### A target volume per atom among crystals of space group Pm that contain arsenic

Among 12 crystals of space group Pm that contain arsenic, a crystal with a volume per atom of 30.8 Å³ within 0.5 Å³ is sought. The volume per atom is calculated for one candidate at a time, with PET-OMat-S in UPET 0.3.1.

Known values of mean atomic mass for all candidates are given in the following table.

| candidate | mean atomic mass (u) |
|---|---|
| AlGa3As2P2 | 56.0 |
| AlGaIn2Sb2As2 | 90.0 |
| AlIn3AsP3 | 67.4 |
| Ga2In2As3N | 76.0 |
| Ga5As2P2N | 57.4 |
| Al4AsP2N | 32.4 |
| Mn3NiSb3As5 | 80.3 |
| In4SbAs2N | 93.1 |
| Al3GaAs2P2 | 45.3 |
| Al3Ga4InSb4As4 | 78.8 |
| GaIn7Sb2As6 | 97.9 |
| AlGa2InAsP3 | 56.1 |

A trend is known from earlier results for crystals of space group Pm that contain arsenic: a higher mean atomic mass mostly goes with a larger volume per atom. It is applied here to guide the choice. The volume per atom of Mn3NiSb3As5, taken first, comes out as 17.8 Å³. With the result too low, GaIn7Sb2As6 is calculated next, as its mean atomic mass of 97.9 u is higher. The value obtained is 30.5 Å³. The crystal sought is thereby found, and no further candidates are examined.